The task is to find, among 12 films that contain niobium, one whose density of states near the Fermi level equals 1.0 states/eV per atom to within 0.1 states/eV per atom. Candidates are calculated one after another with PBEsol, using the unnamed code.

The table below lists the candidates together with their mean nearest-neighbour distance, as obtained in earlier calculations.

| candidate | crystal structure | film | mean nearest-neighbour distance (Å) |
|---|---|---|---|
| TiNbB2(010) | Amm2 | 6.5 Å | 2.028 |
| TiTaNb2C4(110) | P4mm | 8.8 Å | 2.108 |
| TaNb2N3(11-20) | P-6m2 | 8.8 Å | 2.138 |
| TiNbAlC(11-20) | P-6m2 | 6.1 Å | 2.215 |
| NbTe2(010) | C2/m | 3.6 Å | 2.671 |
| Zr3Hf4NbSi8(001) | – | 12 Å, Nb at the surface | 2.536 |
| Nb3S4(0001) | P6_3/m | 6.7 Å | 2.384 |
| Nb2W(001) | – | 10 Å, Nb at the surface | 2.731 |
| NbW8(100) | I4/mmm | 9.5 Å | 2.642 |
| TiTa2Nb2N5(100) | C2/m | 6.9 Å | 2.064 |
| Ta6Nb(11-20) | R-3 | 12.3 Å | 2.735 |
| Nb2WCN2(010) | Amm2 | 5.9 Å | 2.098 |

In films that contain niobium, as earlier calculations show, a larger mean nearest-neighbour distance mostly coincides with a higher density of states near the Fermi level. The search takes this tendency as its guide.

1. The search starts with Ta6Nb(11-20), which gives 1.4 states/eV per atom.
2. Too high, then. Moving to a smaller mean nearest-neighbour distance leads to Zr3Hf4NbSi8(001) (2.536 Å), for which the calculation returns 0.5 states/eV per atom.
3. The target should lie near a mean nearest-neighbour distance of 2.647 Å, by a straight line through the last two results. NbW8(100) has 2.642 Å, the nearest value left. The calculation gives 0.7 states/eV per atom.
4. The last result lies below the target, which points to a crystal with a larger mean nearest-neighbour distance. Nb2W(001), at 2.731 Å, produces 1.3 states/eV per atom.
5. A linear estimate from the last two results gives a mean nearest-neighbour distance of about 2.686 Å. NbTe2(010) is nearest among those left. Its mean nearest-neighbour distance is 2.671 Å, and it gives 0.9 states/eV per atom.

This crystal is therefore the one sought, and the search ends here.